Which of 11 crystals of space group R3m has an elastic constant C13 of 110.8 GPa, within 4.0 GPa? The elastic constant C13 is calculated for one candidate at a time with PET-OMat-S in UPET 0.3.1. Previous calculations give the following mean nearest-neighbour distances for the candidates.

```
candidate    mean nearest-neighbour distance (Å)
Fe3CoN                                      1.77
AlGa4Sb3P2                                  2.51
Li4In2CoAg                                  2.68
ZnAlSbSe                                    2.54
GeSnN2                                      1.97
FeRuO3                                      1.93
NaBiPI                                      2.96
Fe2CoPt                                     2.52
NaCrSeS                                     2.58
GaIn4As3N2                                  2.39
AlIn6Sb5As2                                 2.74
```

Previous calculations on crystals of space group R3m show that a lower elastic constant C13 is mostly found together with a larger mean nearest-neighbour distance. The next candidate is chosen with this in mind.

The first candidate is GeSnN2, with an elastic constant C13 of -0.8 GPa. Being too low, the last result points to a smaller mean nearest-neighbour distance. Fe3CoN, with 1.77 Å, is calculated next and gives 109.7 GPa. This candidate satisfies the target within the tolerance, which completes the search after two runs.